**A target minimum direct gap among crystals that contain aluminium**

This part of the data set looks for a crystal among 11 crystals that contain aluminium whose minimum direct gap is 2.5 eV, to within 0.1 eV. Candidates are calculated one after the other with r2SCAN in the unnamed plane-wave code.

Before any calculation of the target property, the mean atomic mass of every candidate was already available, as listed below.

| candidate | mean atomic mass (u) |
|---|---|
| AlIn2P3 (P3m1) | 58.26 |
| Be2AlCuS4 (I-42m) | 29.60 |
| Al3As2P (Cmc2_1) | 43.63 |
| AlN (P6_3/mmc) | 20.49 |
| Al3Ga2Sb5 (I-4m2) | 82.92 |
| Ti2AlCuO6 (R3) | 28.23 |
| Sc7AlN8 (Fmm2) | 28.36 |
| AlPSe2S2 (C2) | 46.67 |
| AlIn4P5 (R3m) | 64.11 |
| AlGaIn2As4 (P-4m2) | 78.25 |
| SrHfAl2O6 (P4/mmm) | 41.61 |

Among crystals that contain aluminium, earlier results indicate that a higher mean atomic mass mostly goes with a smaller minimum direct gap, so the search was steered by the mean atomic mass of each candidate.

A first calculation, for AlGaIn2As4, returns 0.7 eV.

That result is too low, so the next candidate is a crystal with a lower mean atomic mass: SrHfAl2O6, whose mean atomic mass is 41.61 u. It gives 3.3 eV.

According to a linear estimate based on the last two results, a mean atomic mass of about 52.88 u should meet the target. Of the remaining candidates, AlIn2P3 lies closest at 58.26 u, and the calculation returns 1.7 eV.

The last two results, joined by a straight line, point to a mean atomic mass of about 49.93 u. Since AlPSe2S2 comes nearest among those left, with 46.67 u, it is calculated next and gives 2.1 eV.

Since the value lies below the target, the search moves to a lower mean atomic mass and takes Al3As2P (43.63 u), which yields 2.5 eV.

This crystal is the one that was looked for, and the search stopped here.